Looking through crystals of three elements for a suitable band gap

This part looks for a crystal among 11 crystals of three elements whose band gap is 5.51 eV, with a tolerance of 0.20 eV. Candidates are calculated one after the other with PBE+D3(BJ), using CP2K. A separate method, LDA, was used to relax the crystal structures before these calculations were made.

For every candidate, the mean atomic mass is already available, as shown below.

| candidate | mean atomic mass (u) |
|---|---|
| Li2CuO2 (Immm) | 21.9 |
| Al5GaN6 (P31m) | 24.1 |
| GaInSb2 (R3m) | 107.0 |
| MgZn2O3 (C2/m) | 33.8 |
| LiSi2N3 (Cmc2_1) | 17.5 |
| GaAlAs2 (Cm) | 61.6 |
| Hg3TeS2 (P3m1) | 132.2 |
| ZnSiN2 (R3m) | 30.4 |
| GaCuO2 (P3m1) | 41.3 |
| Hg4Te3Se (P-43m) | 158.0 |
| LaAlO3 (R-3c) | 42.8 |

Among crystals of three elements, the band gap has mostly been found to decrease as the mean atomic mass becomes higher in earlier results, so this helped decide which candidate to try next.

For the first candidate, Li2CuO2, the calculated band gap is 1.27 eV.

This is too low, so the next candidate has a lower mean atomic mass: LiSi2N3, with 17.5 u. It gives 5.39 eV.

This is within the tolerance of the target, so this crystal is the one that was looked for.